## Search for a chosen elastic constant C44 among crystals of two elements

An elastic constant C44 of 30.34 GPa, within 3.00 GPa, is sought among 10 crystals of two elements. Candidates are calculated one after another with MACE-MPA-0 in MACE.

Earlier calculations provide the volume per atom of all candidates. They are collected in the table below.

| candidate | volume per atom (Å³) |
|---|---|
| GaSb (zinc blende) | 29.84 |
| FePd (P4/mmm) | 14.02 |
| YSb (rock salt) | 30.07 |
| Sn3N4 (P6_3/m) | 17.07 |
| ScCu (CsCl type) | 17.34 |
| Si7Ge (P-43m) | 20.76 |
| CoPt (WC type) | 13.71 |
| Al2Au (antifluorite) | 18.55 |
| BaO (rock salt) | 21.84 |
| WSi2 (I4/mmm) | 13.51 |

Earlier results for crystals of two elements show that those with a larger volume per atom mostly have a lower elastic constant C44. This trend guided the choice of candidates.

1. The search begins with CoPt, which gives 77.92 GPa.
2. This exceeds the target. Si7Ge is chosen next, since its volume per atom of 20.76 Å³ is larger. The result is 63.74 GPa.
3. This lies above the target. A larger volume per atom is needed. BaO has 21.84 Å³ and gives 32.24 GPa.

This crystal is the one sought. The search needed three runs in total.